**Searching crystals that contain cobalt for a chosen mean nearest-neighbour distance**

Calculations with PBEsol in VASP are used to find which of 10 crystals that contain cobalt has a mean nearest-neighbour distance of 2.638 Å. Candidates are taken one by one, and a deviation of up to 0.020 Å is accepted. The table below gives the mean atomic mass of each candidate, known in advance.

```
candidate     structure  mean atomic mass (u)
CoNi3Pt8          Pm-3m                149.64
CdCo2SiO6         P-3m1                 35.44
Co3Ag3Sb2          P4mm                 92.99
Co5Ni4Ag           P3m1                 63.73
CoPdB              Fmmm                 58.72
CoRh          NiAs type                 80.92
CoNiSi4            R-3m                 38.33
ZrHfCo4Si3Ge       Amm2                 66.23
Co3TeO6             R-3                 40.04
AlCoAg              R3m                 64.59
```

Earlier results for crystals that contain cobalt show that those with a higher mean atomic mass mostly have a larger mean nearest-neighbour distance. This guides the choice of the next candidate. Co5Ni4Ag is calculated first. The result is 2.432 Å. The result is below the target. A crystal with a higher mean atomic mass is next, CoRh at 80.92 u, and it gives 2.567 Å. By a linear estimate from the last two results, the target lies near a mean atomic mass of 89.96 u. The closest candidate left is Co3Ag3Sb2 (92.99 u). It gives 2.629 Å. This is the crystal the search was aiming for.